The aim is to find a crystal among 11 crystals that contain oxygen whose volume per atom is 14.267 Å³, accurate to 0.600 Å³. Candidates are run one at a time with PET-MAD-S 1.6 in UPET 0.3.1. The mean atomic mass of all candidates is already available, as shown in the following table.

| candidate | structure | mean atomic mass (u) |
|---|---|---|
| W2S3O3 | Cmm2 | 64 |
| WMoO6 | Pmm2 | 47 |
| Zn3O4 | Fd-3m | 37 |
| Ba2I2O | Cmmm | 109 |
| Al2O3 | Ia-3 | 20 |
| TaNbW2S2O6 | Cm | 67 |
| TiRu2WO8 | P2/m | 47 |
| WSO6 | P42_12 | 39 |
| ZrHfO4 | P-4m2 | 56 |
| Ba2HfTiO6 | Amm2 | 60 |
| YGaO3 | C2/m | 41 |

In earlier work on crystals that contain oxygen, the volume per atom has generally been larger where the mean atomic mass is higher, so we pick candidates with that in mind.

A first calculation, for Zn3O4, yields a volume per atom of 10.544 Å³.

The value falls short of the target, which points to a higher mean atomic mass. The next candidate is WMoO6, with 47 u, giving 14.077 Å³.

The calculation for WMoO6 gives 14.077 Å³, which meets the target, so the search ends here after two runs.